In this exercise we ask at which biaxial strain in the (001) plane the mean nearest-neighbour distance of YSc2InN4 (Pmm2) reaches 2.3018 Å, within 0.0010 Å. We answer the question with SevenNet-0 calculations in SevenNet 0.13.0. The calculations in this exercise can only be run at the following settings: 0, +0.8, +1.6 and +2.4 %.

A first run at +0.8 % gives a value of 2.2935 Å.
Our current result is too low, and we know that stretching a crystal usually moves its atoms apart. This tells us which side of the range to search, and the next run, with +2.4 %, gives 2.3046 Å.
Because the target falls between the results for +0.8 % and +2.4 %, we move to +1.6 %, between these two settings, and get 2.2997 Å.
No available setting meets the target of 2.3018 Å. It lies between the results for the neighbouring settings +1.6 % and +2.4 %, yet both miss it by more than the tolerance allows. Of these, +1.6 % comes closest with 2.2997 Å, while linear interpolation between them places the target at roughly +1.94 %.